Selection of niobium vacancies by defect formation energy

The question was which of 12 niobium vacancies had a defect formation energy of 5.960 eV, within 0.100 eV. It was answered by PBE+D3(BJ) calculations in VASP 6.6.1, one candidate after another. Earlier calculations had already given the outward shift of the neighbours for every candidate, as shown in the following table.

| candidate | crystal structure | defect | mean outward shift of neighbours (Å) |
|---|---|---|---|
| NbTeSe | P-6m2 | Nb vacancy (next to 6 Te), cell of 23 atoms | -0.014 |
| NbWTe2Se2 | P3m1 | Nb vacancy, cell of 23 atoms | -0.009 |
| NbWS4 | Pmmn | Nb vacancy, cell of 23 atoms | 0.027 |
| Nb2W2Se5S3 | P3m1 | Nb vacancy (next to 6 Se), cell of 35 atoms | -0.093 |
| NbSeS | P-3m1 | Nb vacancy, cell of 23 atoms | 0.054 |
| NbMoSe4 | P-6m2 | Nb vacancy, cell of 23 atoms | 0.005 |
| NbMoSe2S2 | P-6m2 | Nb vacancy, cell of 23 atoms | 0.048 |
| NbWSe3S | P3m1 | Nb vacancy, cell of 23 atoms | 0.036 |
| NbS2 | CdI2 type | Nb vacancy, +1% biaxial strain in the (0001) plane, cell of 26 atoms | -0.026 |
| NbVS4 | P-6m2 | Nb vacancy, cell of 23 atoms | -0.007 |
| TaNbSe2S2 | P-6m2 | Nb vacancy, cell of 23 atoms | 0.080 |
| Nb2SeS3 | P-6m2 | Nb vacancy (site 1 of 3), cell of 35 atoms | -0.090 |

In earlier results for niobium vacancies, those with a larger outward shift of the neighbours mostly also had a higher defect formation energy, and this trend guided the search.

The Nb vacancy in NbMoSe4 was taken as the first candidate. Its defect formation energy was 4.262 eV. The result was below the target, and the next candidate was chosen with a larger outward shift of the neighbours. This was the Nb vacancy in TaNbSe2S2 (0.080 Å), which gave 5.910 eV. The value was within the tolerance, so this crystal was taken as the result of the search.